### Which of the germanium-doped crystals reaches the wanted substitution energy?

Among 13 germanium-doped crystals, we look for a substitution energy of 1.291 eV within 0.090 eV, running r2SCAN calculations in VASP 6.6.1 for one candidate at a time.

The table shows the distance to the site's neighbours of every candidate, taken from earlier calculations.

| candidate | crystal structure | defect | mean distance to neighbours (Å) |
|---|---|---|---|
| GaAlAs2 | P2/m | Ge-doped, cell of 32 atoms | 2.4547 |
| MgGa2SnAs4 | I-42m | Ge-doped, cell of 32 atoms | 2.5271 |
| TaSi2 | P6_222 | Ge-doped, cell of 27 atoms | 2.8658 |
| Ga5InP6 | P3m1 | Ge-doped, cell of 36 atoms | 2.4161 |
| ZrTiPt2Si2 | Pmn2_1 | Ge-doped, cell of 24 atoms | 2.6604 |
| Hf2GaSb3 | P-4m2 | Ge-doped, cell of 24 atoms | 2.8741 |
| ScAlO3 | R3c | Ge-doped, cell of 40 atoms | 2.0543 |
| Ir | fcc | Ge-doped, cell of 27 atoms | 2.7161 |
| AlGaSbAs | R3m | Ge-doped, cell of 28 atoms | 2.6454 |
| MgCuSi | P-62m | Ge-doped, cell of 27 atoms | 2.6230 |
| GaCuS2 | I-42d | Ge-doped, cell of 32 atoms | 2.4176 |
| AlGa2AsP2 | P3m1 | Ge-doped, cell of 24 atoms | 2.4393 |
| In4CdSb4S | R3m | Ge-doped, cell of 30 atoms | 2.6166 |

For germanium-doped crystals, earlier results show that the substitution energy mostly falls as the distance to the site's neighbours rises, with a larger distance to the site's neighbours giving a lower substitution energy. This steers the search. We start with Ge-doped GaCuS2, which gives 2.206 eV. We are above the target and move to a larger distance to the site's neighbours: Ge-doped MgGa2SnAs4, at 2.5271 Å, yields 1.394 eV. The linear estimate through the last two points is a distance to the site's neighbours of 2.5410 Å. The nearest candidate still open is Ge-doped In4CdSb4S, with 2.6166 Å. The result is 1.101 eV. After three runs, the search stops here. The results point to a distance to the site's neighbours between 2.5271 Å and 2.6166 Å for the wanted crystal, yet no untried candidate lies in that interval. The nearest value comes from Ge-doped MgGa2SnAs4, with 1.394 eV.